The aim is to find the pressure at which HgO (rock salt) attains a Fermi velocity of 3.43 ×10⁵ m/s, to within 0.01 ×10⁵ m/s. Calculations with PBEsol in VASP provide the answer. Runs are available at 0, 4, 8, 12 and 16 GPa and at no other settings.

We begin at 0 GPa and obtain 3.21 ×10⁵ m/s. With the first run at the edge of the range and its value too low, every remaining candidate lies on one side. The search turns to 8 GPa and obtains 3.36 ×10⁵ m/s. A straight line through the last two runs reaches the target at about 11.7 GPa. The nearest available setting is 12 GPa, and it gives 3.43 ×10⁵ m/s. This is within the tolerance of the target value, so the search ends.